## Searching crystals of three elements for a wanted formation energy

Which of these 13 crystals of three elements has a formation energy of -1.3313 eV/atom, within 0.0700 eV/atom? I calculated the formation energy one candidate at a time with SevenNet-0 in SevenNet 0.13.0. Each candidate's mean atomic mass is already available. The list:

\begin{tabular}{lrr}
\hline
candidate & structure & mean atomic mass (u) \\
\hline
LiBiTe2 & R-3m & 118 \\
TiMoN & I4\_1md & 53 \\
NaHO & Pbcm & 13 \\
Zn3TeS2 & P3m1 & 65 \\
MnCdS2 & P3m1 & 58 \\
TaAl2Ru & I-4m2 & 84 \\
AgSnN & P6\_3mc & 80 \\
La3NbO7 & Cmmm & 57 \\
Hg2SnF6 & P-62m & 70 \\
Ga3SbAs2 & P3m1 & 80 \\
Zr3Ge3N8 & R3 & 43 \\
MgCdO2 & P-4m2 & 42 \\
Zr2ZnCu3 & P-3m1 & 73 \\
\hline
\end{tabular}

The choice leans on earlier results for crystals of three elements, where a higher mean atomic mass has mostly meant a higher formation energy.

The first run is for Zn3TeS2: -0.6383 eV/atom.

The result is above the target, so the next candidate should have a lower mean atomic mass. Zr3Ge3N8 has 43 u and comes out at -0.6208 eV/atom.

Against the rule of thumb, Zr3Ge3N8 moved away from the target. Mean atomic mass is a guide, not the whole story. Since the value is too high, the next candidate should have a lower mean atomic mass. NaHO (13 u) is chosen and gives -1.3501 eV/atom.

This result fits, so this crystal is the answer and the search ends.